The task is to pick from 9 elemental crystals the one whose Drude plasma energy comes within 0.200 eV of 6.639 eV. Calculations with PBEsol in FLEUR MaX-R8.1 are run for one candidate at a time. We start from structures that had already been relaxed with PBE. The Fermi velocity of every candidate is already known from earlier calculations, and the values are collected in the following table.

```
candidate,structure,mean Fermi velocity (×10⁵ m/s)
Nb,bcc,5.5
La,fcc,3.9
Fe,bcc,3.9
Li,bcc,8.4
Zr,hcp,3.2
Ag,fcc,13.9
Mo,bcc,7.8
V,bcc,3.9
Rh,fcc,5.9
```

To guide the choice, we use what earlier results for elemental crystals show, namely that a higher Fermi velocity usually comes with a higher Drude plasma energy.

Beginning with Mo, we find 8.573 eV. Since the result is too high, we choose Fe, whose Fermi velocity of 3.9 ×10⁵ m/s is lower. The calculation gives 6.612 eV. We have therefore found the crystal we were looking for, after two runs in total.